Among 13 crystals that contain hafnium, the task is to find one with a shear modulus of 53.1 GPa, within 6.0 GPa. Candidates were run with PET-OMat-S in UPET, one by one.

Earlier calculations give the following values of mean nearest-neighbour distance for the candidates.

| candidate | structure | mean nearest-neighbour distance (Å) |
|---|---|---|
| Zr3HfC3N | R3m | 2.31 |
| HfNbVIrO8 | Pmmm | 2.01 |
| Hf2PtWSi4 | Pm | 2.52 |
| Zr2Hf3C5 | C2/m | 2.33 |
| ScHfGaAu | F-43m | 2.93 |
| Hf2CoPd3Si4 | P-4m2 | 2.46 |
| Hf3Ru3BiAsP | P-6 | 2.57 |
| MgHfSe3 | R-3 | 2.66 |
| HfSnS4 | Imma | 2.57 |
| Hf2InN3 | Immm | 2.28 |
| CaHfPd10 | P6/mmm | 2.71 |
| HfTiSbP | P6_3mc | 2.59 |
| Hf2Nb2PC2N | I4/mmm | 2.27 |

Earlier results for crystals that contain hafnium show that those with a larger mean nearest-neighbour distance mostly have a lower shear modulus. This guides the choice of the next candidate. First in line is HfNbVIrO8. Its shear modulus is 85.7 GPa. Since the value is too high, the next candidate should have a larger mean nearest-neighbour distance. That is Hf2Nb2PC2N, at 2.27 Å, and it yields 128.9 GPa. Contrary to the rule of thumb, Hf2Nb2PC2N took the value further from the target. The mean nearest-neighbour distance is evidently not the only factor, so the search carries on. Since the value is too high, the next candidate should have a larger mean nearest-neighbour distance. That is MgHfSe3, at 2.66 Å, and it yields 25.2 GPa. The result lies below the target. We therefore moved to a smaller mean nearest-neighbour distance and tried Hf2PtWSi4 (2.52 Å), which gives 59.0 GPa. That settles it. This crystal is the one looked for, after four runs in total.